For Ba2LuCu3O6 (P4/mmm), we look for the biaxial strain in the (001) plane that brings the mean nearest-neighbour distance to 2.0397 Å, within 0.0020 Å. Each run uses PET-MAD-S 1.6 in UPET 0.3.1. The runs are limited to -2.4, -1.6, -0.8 and 0 %, and nothing in between.

The first run, at 0 %, gives 2.0627 Å.

Right now we are too high. Here the physics helps: stretching a crystal usually moves its atoms apart. That points us to −0.8 %, which gives 2.0517 Å.

Fitting a straight line to the last two results, we land at roughly −1.67 %. The closest setting is −1.6 %, and there we get 2.0408 Å.

That is within the tolerance, so we stop here after three runs.

Let's put every run in one table, in the order we made them.

```
strain (%)  mean nearest-neighbour distance (Å)
0                                        2.0627
−0.8                                     2.0517
−1.6                                     2.0408
```